# Crystals of space group R3m that contain sulfur screened for a prescribed effective hole mass

Among 8 crystals of space group R3m that contain sulfur, the one with an effective hole mass of 0.15 mₑ, within 0.02 mₑ, is sought. The effective hole mass is calculated with PBE in Quantum ESPRESSO for one candidate at a time. Below, each candidate is listed with its band gap from earlier calculations.

| candidate | band gap (eV) |
|---|---|
| Mg2Zn3SeS4 | 1.758 |
| MgZn3SeS3 | 1.576 |
| Mg2Hg3SeS4 | 0.315 |
| Mg3Cd2TeS4 | 0.368 |
| Zn5Te4S | 0.500 |
| Mg3Cd5SeS7 | 1.343 |
| Sc4CdAs4S | 1.409 |
| Mg2Cd3SeS4 | 1.548 |

The choice of candidates is guided by earlier results for crystals of space group R3m that contain sulfur, in which a larger band gap mostly goes with a larger effective hole mass. The first candidate is Sc4CdAs4S, for which an effective hole mass of 2.16 mₑ is obtained. This result is above the target, so a crystal with a smaller band gap is taken next: Mg2Hg3SeS4, whose band gap is 0.315 eV. It gives 0.16 mₑ. The target is thereby met within the tolerance, and this crystal is taken as the one looked for.